### Adjustment of strain along [1-100] under uniaxial stress to reach a chosen transverse strain for Ta3Al3C5 (P6_3/mmc)

For Ta3Al3C5 (P6_3/mmc), the strain along [1-100] under uniaxial stress is sought at which the transverse strain comes to -0.303 %, with a tolerance of 0.030 %. Each run uses MACE-MPA-0 as implemented in MACE 0.3.16. The available runs are restricted to the settings -1, -0.5, +0.5 and +1 %.

The initial run is made at -0.5 % and gives 0.154 %. The last value was too high. Because a crystal that is stretched in one direction usually shrinks across it, the search continued at +0.5 %, where the value is -0.153 %. From the last two runs, a linear estimate puts the target at approximately +0.99 %. The next run is therefore at +1 %, the nearest setting available, and gives -0.303 %. The run at +1 % gives -0.303 % and thus meets the target of -0.303 %, after three runs.